At which biaxial strain in the (100) plane does the density of TiFe2O5 (Cmcm) hit 4.272 g/cm³, within 0.009 g/cm³? We find out by running CHGNet 0.3.0 calculations in the chgnet package. The settings available for runs are -1.5, 0, +1.5 and +3 %, and only those.

Our first run is at 0 %. It comes out at 4.205 g/cm³. So far the result is too low. We know that stretching a crystal usually lowers its density, so that points to -1.5 % as the next setting. It gives 4.271 g/cm³. Close enough to the target of 4.272 g/cm³, so we are done after two runs.